Aim of this experiment: find, among 8 crystals that contain chromium, one with a maximum atomic spin moment of 1.913 μB (tolerance 0.100 μB). Method: LDA in CP2K, one candidate after the other.

For each candidate, the volume per atom is known from previous calculations, as listed here.

| candidate | structure | volume per atom (Å³) |
|---|---|---|
| CrBO3 | R-3c | 8.291 |
| Cr3TlB4 | Pmmm | 9.445 |
| CrPTe3 | C2/m | 25.904 |
| CrPSe4 | C2/m | 21.948 |
| CrCuTe2 | P-4m2 | 25.701 |
| CrSb | NiAs type | 19.003 |
| MnCrB8 | C2/m | 7.062 |
| Cr3GaP | Pm-3m | 14.716 |

Previous results for crystals that contain chromium suggest a rule we can use here: a larger volume per atom mostly comes with a larger maximum atomic spin moment. We pick candidates accordingly. We start with Cr3TlB4 and obtain a maximum atomic spin moment of 0.280 μB. Too low. The next candidate should have a larger volume per atom, so we take CrSb, whose volume per atom is 19.003 Å³. Result: 2.955 μB. The last two results, on a straight line, point to a volume per atom of roughly 15.280 Å³. Among those left, Cr3GaP is closest (14.716 Å³). Result: 2.204 μB. Here the search is closed with a negative result. The wanted crystal, aimed at 1.913 μB, should have a volume per atom from 9.445 Å³ to 14.716 Å³, judging by the guiding rule and the data at hand. No untried candidate has a volume per atom there. Of all three runs, the one closest to the goal gave 2.204 μB for Cr3GaP.